## Searching crystals that contain palladium for a target density of states near the Fermi level

Here there are 9 crystals that contain palladium, and the goal is the one whose density of states near the Fermi level comes to 0.23 states/eV per atom, within 0.03 states/eV per atom. Each candidate is calculated separately with WC+SOC, using FLEUR. The geometries used here come from an earlier relaxation with PBEsol. We already know the mean atomic mass of all the candidates:

| candidate | structure | mean atomic mass (u) |
|---|---|---|
| PdSi | Pmmn | 67.25 |
| CoPdSi4 | P4/mmm | 46.28 |
| LiPd | WC type | 56.68 |
| CaPd5 | P6/mmm | 95.36 |
| PdTe2 | CdI2 type | 120.54 |
| SrPd5 | P6/mmm | 103.29 |
| Cu3Pd | Cu3Au type | 74.26 |
| NiPd2Si6 | Immm | 48.89 |
| BaPd5 | P6/mmm | 111.57 |

So, going by earlier results for crystals that contain palladium, a higher mean atomic mass mostly means a higher density of states near the Fermi level, and that is how the candidate is chosen.

We start with Cu3Pd, and its density of states near the Fermi level comes out as 0.38 states/eV per atom. The result is too high, so a crystal with a lower mean atomic mass comes next: LiPd, with a mean atomic mass of 56.68 u. It gives 0.32 states/eV per atom. We're above the target, so we pick NiPd2Si6, whose mean atomic mass of 48.89 u is lower. That gives 0.29 states/eV per atom. The value lies above the target. A crystal with a lower mean atomic mass should help, so CoPdSi4 (46.28 u) is next, giving 0.22 states/eV per atom. That settles it: this crystal is the one we were looking for.